The aim here is to find the biaxial strain in the (0001) plane at which Sn5Se7S3 (P3m1) has a density of 5.277 g/cm³, give or take 0.020 g/cm³, using calculations with r2SCAN+D3(BJ) in VASP. Any answer has to come from a short list, since runs are available at -3, -1.5, 0, +1.5 and +3 % and nowhere in between.

The first run, at 0 %, gives 5.446 g/cm³.

At this point the value is too high. It is well established that stretching a crystal usually lowers its density, so +3 % is the sensible next step. It gives 5.282 g/cm³. That is within the tolerance, so the search stops here.